Goal: a minimum direct gap of 1.115 eV, to within 0.100 eV. The candidates are 12 crystals that contain arsenic. PBEsol calculations in GPAW 26.7.0 are run for one at a time. Each crystal structure was first relaxed with PBE, then used in these calculations. The mean atomic mass of each candidate is already known:

| candidate | structure | mean atomic mass (u) |
|---|---|---|
| Y2ScAsN4 | Pmm2 | 44.21 |
| LiGaAs2O7 | C2 | 30.77 |
| Ga3AsP2 | P3m1 | 57.67 |
| GaAl3As4 | P-43m | 56.29 |
| GaInAsP | P-4m2 | 72.61 |
| AlGa4As5 | I-4 | 68.05 |
| CsLaAl2As2 | Pm | 79.27 |
| Al2Ga3InAs6 | Cm | 68.96 |
| LiAsO2 | R-3m | 28.46 |
| Al4Sb3As | P-43m | 68.52 |
| CsAsF6 | R-3 | 40.23 |
| Al2GaAs2P | Imm2 | 50.75 |

We can use a trend here. Earlier results for crystals that contain arsenic show that the minimum direct gap is mostly smaller where the mean atomic mass is higher. This points to the next candidate.

We start with CsLaAl2As2. The result is 0.373 eV.

That is too low. So a crystal with a lower mean atomic mass comes next: Al2Ga3InAs6, whose mean atomic mass is 68.96 u. It gives 0.176 eV.

Al2Ga3InAs6 did not follow the trend. Its result lies further from the target. Clearly mean atomic mass is only part of the picture. The search goes on. Being below the target, this result points to a crystal with a lower mean atomic mass. Ga3AsP2, whose mean atomic mass is 57.67 u, gives 0.937 eV.

The linear estimate is a mean atomic mass of about 55.03 u. Nearest among the rest is GaAl3As4, with 56.29 u. Its result is 1.095 eV.

This is within the tolerance. It is the crystal we were looking for.